Selecting among crystals that contain yttrium by formation energy

Which of 16 crystals that contain yttrium has a formation energy of -3.60 eV/atom, within 0.10 eV/atom? Calculations in GPAW 26.7.0 with PW91 answer this, one candidate after another. For every candidate, the mean atomic mass is known beforehand. The following table gives it.

```
candidate          mean atomic mass (u)
YTe (NiAs type)                  108.25
LaYF6 (P2/m)                      42.73
Y2ScAlO6 (P4/mmm)                 34.57
YScAlN3 (P3m1)                    33.81
YScAs2 (P4/mmm)                   70.93
Na2YTe2F (Cmmm)                   68.18
YAlN2 (P4/mmm)                    35.98
YAlO3 (P3m1)                      32.78
Y2ZnCu (Heusler)                  76.68
YAuTe2 (R3m)                     135.27
YPbPS (P4/mmm)                    89.78
YGaO3 (R-3c)                      41.33
YAlO3 (R-3c)                      32.78
YScN2 (P4/mmm)                    40.47
Y2AlGaO6 (R-3)                    37.05
LuYO3 (P3m1)                      62.37
```

For crystals that contain yttrium, earlier results link mean atomic mass and formation energy. When the mean atomic mass is higher, the formation energy is mostly higher as well. This guides the search.

1. We start with LaYF6. The calculation gives -4.12 eV/atom.
2. This is below the target. A higher mean atomic mass should help. LuYO3 has a mean atomic mass of 62.37 u, and its result is -3.54 eV/atom.

This value is close enough to -3.60 eV/atom. The search is complete after two runs.